This section seeks the biaxial strain in the (11-20) plane for which La2I3Br3 (P-6) attains an effective electron mass of 1.627 mₑ, allowing a deviation of 0.020 mₑ. The effective electron mass is calculated with PBEsol using VASP 6.6.1. Runs were possible at -3, -2, -1 and 0 % only, and the discussion below is confined to these settings.

The search begins at -3 %, where the result is 1.397 mₑ. The value obtained at the extreme setting used first is too low. This leaves only the settings on one side to be examined, beginning with -1 %, for which the calculation gives 1.614 mₑ. The deviation from the target is within the tolerance. The search is accordingly complete after two runs.